# On the shear strain between [010] and [100] required for a given mean nearest-neighbour distance of HfCrMo2 (P2/m)

The question considered here is which shear strain between [010] and [100] gives HfCrMo2 (P2/m) a mean nearest-neighbour distance of 2.6265 Å, to within 0.0010 Å. It is answered with PBEsol calculations carried out in VASP. The set of settings at which calculations were possible is limited to 0, +1.12, +2.25 and +3.38 %.

A first run is made at 0 %, giving 2.6484 Å. A value that is too high at an extreme setting leaves only one direction open. Accordingly, +2.25 % was examined next, and it gave 2.6342 Å. A straight line through the last two results reaches the target at about +3.5 %. The nearest available setting is +3.38 %, which gives 2.6259 Å. Since this agrees with the target of 2.6265 Å to within the tolerance, the search concludes after three runs.